### Selecting from crystals that contain aluminium by transverse speed of sound

Which of 12 crystals that contain aluminium has a transverse speed of sound of 4.6 km/s? A deviation of up to 0.1 km/s is accepted. The transverse speed of sound is computed with PBEsol in the unnamed code, for one crystal after another.

The following table lists the volume per atom of each candidate. These values come from earlier calculations.

```
candidate          volume per atom (Å³)
AlGaSbAs (Pmm2)                  25.720
TaAlRu2 (Heusler)                14.352
AlGa4N5 (R3m)                    11.197
HfZn3Al3 (R-3m)                  17.645
Al7As6P (R3)                     22.477
Al2Ga4P5N (C2)                   18.296
AlGa2N3 (I-4m2)                  11.071
Al3GaIn2P6 (P31m)                21.906
Al2NiPt5 (I4/mmm)                14.021
ZrAlWC (P-6m2)                   14.743
ZrAl2O5 (Cmcm)                   11.125
AlGa2AsP2 (Imm2)                 21.014
```

For crystals that contain aluminium, earlier results show a trend. Where the volume per atom is larger, the transverse speed of sound is mostly lower. The choice of candidates follows this trend.

TaAlRu2 is calculated first. It gives 3.5 km/s.

The value is too low. AlGa2N3 is calculated next, because its volume per atom of 11.071 Å³ is smaller. The result is 4.6 km/s.

AlGa2N3 gives 4.6 km/s. This meets the target of 4.6 km/s. The search took two runs.